# Determination of the share of Cd replaced by Zn that sets the band gap of CdTe (zinc blende)

Target: a band gap of 0.78 eV for CdTe (zinc blende), within 0.03 eV. Parameter: share of Cd replaced by Zn. Method: AM05 in VASP. Geometry relaxation had been carried out with r2SCAN and was not repeated here. Permitted settings for the runs: 0, 25, 50, 75 and 100 %.

Run 1 at 0 % gives 0.64 eV. Because the first run was made at an end setting and gave a value below the target, the search can continue on one side only. The next run uses 25 % and gives 0.73 eV.

A straight line through the last two runs reaches the target at about 39 %. The nearest available setting is 50 %, which gives 0.80 eV. This is within the tolerance, and the search ends.